**Matching a target minimum direct gap within crystals that contain phosphorus**

This entry searches 12 crystals that contain phosphorus for one whose minimum direct gap is 2.581 eV to within 0.090 eV. Candidates are calculated one after another with r2SCAN+D4, using VASP 6.6.1. The crystal structures used here had been relaxed beforehand with PBEsol. The following table lists the candidates with the mean atomic mass of each, taken as known.

```
candidate	mean atomic mass (u)
Al2GaInP4 (R3m)	45.30
BPO4 (I-4)	17.63
Al2In3P5 (I-4m2)	55.33
LiCdPS4 (I-4)	39.79
Al5As4P (I-4)	46.56
Al2AsP (R3m)	39.96
LiBePS4 (I-4)	25.02
CaIn2P2 (P6_3/mmc)	66.33
AlGa2P3 (I-4m2)	43.23
AlInAsP (Pmm2)	61.92
Ga2AsP (R3m)	61.34
Al2Ga2AsP3 (Pm)	45.16
```

Earlier results for crystals that contain phosphorus point to a tendency for the minimum direct gap to be smaller when the mean atomic mass is higher, and the search makes use of this.

The first candidate is Al5As4P, with a calculated minimum direct gap of 2.242 eV. That is too low, so a crystal with a lower mean atomic mass is chosen next: AlGa2P3, whose mean atomic mass is 43.23 u. It gives 2.078 eV. Contrary to the rule of thumb, AlGa2P3 took the result further from the target, which shows that the mean atomic mass does not decide the matter alone. The search goes on. As the result is too low, the search moves to a lower mean atomic mass and takes LiCdPS4 (39.79 u), which comes out at 3.479 eV. The last two results, taken on a straight line, point to a mean atomic mass of about 41.99 u, so Al2AsP is chosen, whose mean atomic mass of 39.96 u is closest among those left. It gives 2.577 eV. This result lies within the tolerance, and the crystal is the one sought.